A target minimum direct gap among crystals of space group Cmcm

We want a crystal with a minimum direct gap of 1.4 eV, to within 0.2 eV, from a list of 15 crystals of space group Cmcm. The calculations, with PBE in GPAW 26.7.0, go one candidate at a time. The starting point is the volume per atom of each candidate, which earlier calculations have already supplied:

| candidate | volume per atom (Å³) |
|---|---|
| Al2SiO5 | 9.6 |
| Nb3N5 | 12.9 |
| CuI | 26.6 |
| LiZrCuS3 | 18.4 |
| YAl2N3 | 11.0 |
| BaO2 | 21.6 |
| K2PdAs2 | 29.0 |
| La3NbO7 | 15.2 |
| WO3 | 14.3 |
| Si3Ge | 21.3 |
| MgCdHF3 | 13.0 |
| KZrCuS3 | 22.1 |
| MgTi2O5 | 11.7 |
| CuAgS | 19.3 |
| RbAuSe | 35.6 |

For crystals of space group Cmcm, earlier results suggest a useful rule: where the volume per atom is larger, the minimum direct gap is mostly smaller. This helps decide which candidate to try. The calculation for YAl2N3, the first candidate, gives 2.1 eV. Too high, so we move to a larger volume per atom. The choice is WO3, whose volume per atom is 14.3 Å³, and its result is 1.4 eV. With this, the target of 1.4 eV is met within the tolerance, and the search among the crystals is over.